**Finding the volume per atom that gives YN (rock salt) a desired pressure**

At which volume per atom does the pressure of YN (rock salt) come to -5.1 GPa, within 0.8 GPa? We settle this by calculations with r2SCAN in the unnamed plane-wave code. Calculations are available only at the following settings: 13.791, 14.5, 14.671, 14.768 and 15.111 Å³.

The search opens with a run at 14.5 Å³, which gives 2.0 GPa. With the result too high, we can rely on a simple physical fact: a smaller volume means a higher pressure. The setting that this suggests next is 14.671 Å³, and it gives 0.0 GPa. A linear estimate from the last two points puts the target near 15.107 Å³, so we run at 15.111 Å³, the closest setting, and obtain -4.7 GPa. This is close enough to -5.1 GPa to end the search, which took three runs in total.